The aim is to find the biaxial strain in the (0001) plane at which ZnCdO2 (P3m1) attains a density of 6.34 g/cm³ (tolerance 0.01 g/cm³). Calculations with PET-MAD-S 1.6 in UPET are used to answer this. The admissible settings are limited to -1.5, -1, -0.5 and 0 %.

A first calculation is made at 0 %, with the result 6.27 g/cm³. At this stage the result is too low. It is known that stretching a crystal usually lowers its density. The search therefore moves to −1 %, where the value is 6.34 g/cm³. With this result inside the tolerance, the search stops.